# Finding the biaxial strain in the (100) plane that sets the minimum direct gap of NaBF4 (Cmcm)

At which biaxial strain in the (100) plane does the minimum direct gap of NaBF4 (Cmcm) reach 8.154 eV, within 0.006 eV? Calculations with PBEsol in VASP 6.6.1 answer this. Only the values -0.5, 0, +0.5 and +1 % can be sampled in the calculations.

We start at 0 %. The result is 8.235 eV. The value is too high. With one run, the direction is not yet known. A second run at −0.5 % gives 8.276 eV. The last two runs, joined by a straight line, point to about +0.99 %. At +1 %, the nearest available setting, the result is 8.153 eV. The result is within the tolerance, so the search stops. In total we made three runs.